To find the biaxial strain in the (001) plane that brings the volume per atom of Hf2VAlO8 (I-4) to 10.755 Å³ (tolerance 0.020 Å³), we ran a series of PET-OMat-S calculations in UPET. Only the settings 0, +1.2, +2.4 and +3.6 % are accessible in the present set of runs.

Our initial setting of 0 % gives 10.458 Å³.

At this stage the result was too low. It is known that stretching a crystal usually gives it more volume, so +2.4 % was chosen next, giving 10.759 Å³.

The result agrees with the target of 10.755 Å³ within the tolerance, so the search stopped here.

By interpolation between the calculated points, 10.755 Å³ is attained at about +2.37 %.